Using VASP 6.6.1 with PBEsol, we determine the thickness of a film with (110) faces at which the surface energy of GaAs (zinc blende) comes to 0.698 J/m², allowing a tolerance of 0.001 J/m². Runs are limited to 4, 8, 12.1 and 16.1 Å, and no intermediate settings are available.

At 12.1 Å, the starting point, the result is 0.696 J/m². The value falls short of the target. Since one run alone does not indicate the direction, we try 4 Å next and obtain 0.563 J/m². This step went in the wrong direction. A run at 16.1 Å, on the other side, gives 0.698 J/m². This lies within the tolerance, and the search is complete after three runs in total.